### Finding the biaxial strain in the (001) plane at which Sc4InN5 (I4/mmm) reaches a target volume per atom

Calculations with PBE in VASP 6.6.1 are used to find the biaxial strain in the (001) plane at which the volume per atom of Sc4InN5 (I4/mmm) equals 11.74 Å³ to within 0.02 Å³. Within this work, runs are possible at -0.75, 0, +0.75 and +1.5 % and at no other settings.

Starting at 0 %, the calculation gives 11.86 Å³. It is known that stretching a crystal usually gives it more volume. With the present value too high, the next run therefore uses -0.75 %, which yields 11.74 Å³. With this value inside the tolerance, the search is complete after two runs.